Target: a volume per atom of 12.94 Å³ for In8SiGeO16 (P-1), within 0.05 Å³. The setting varied is pressure, and each run is carried out with MACE-MPA-0+D3(BJ) in MACE. No intermediate settings are available, as runs are limited to 0, 2, 4 and 6 GPa.

A first calculation at 0 GPa returns 13.38 Å³. At this point the result is too high. It is known that pressure lowers the volume per atom, so the search moves to 2 GPa, obtaining 12.95 Å³. The result is close enough to 12.94 Å³, and the search stops here after two runs.